The target is a lattice parameter a of 2.576 Å for Si3GeC4 (Pmm2), with a tolerance of 0.001 Å. The setting varied is pressure, and each point is calculated with LDA in VASP. Calculations are available only at 0, 1, 2 and 4 GPa.

Starting from 4 GPa gives 2.557 Å.

The current value is too low. It is known that pressure usually shortens the lattice parameters. Accordingly, 2 GPa comes next and yields 2.566 Å.

A linear estimate from the last two points gives about −0.2 GPa. The closest setting available, 0 GPa, gives 2.576 Å.

This is within the tolerance, so the search ends after three runs.